### Pressure needed for a target minimum direct gap of Rb2BrF (P4/mbm)

Aim: find the pressure at which the minimum direct gap of Rb2BrF (P4/mbm) reaches 4.3 eV, within 0.1 eV. Calculations with PBE in the unnamed plane-wave code answer this. The choice of setting is limited to 0, 2, 4 and 8 GPa.

Start at 0 GPa. The run gives 3.6 eV. Run 1 was at an end of the available range. The value was too low. The search continues on the one remaining side. Setting 2 GPa gives 4.0 eV. The last two runs define a straight line. It meets the target near 3.5 GPa. The closest setting is 4 GPa, which gives 4.3 eV. The target 4.3 eV is met within the tolerance. The search ends here.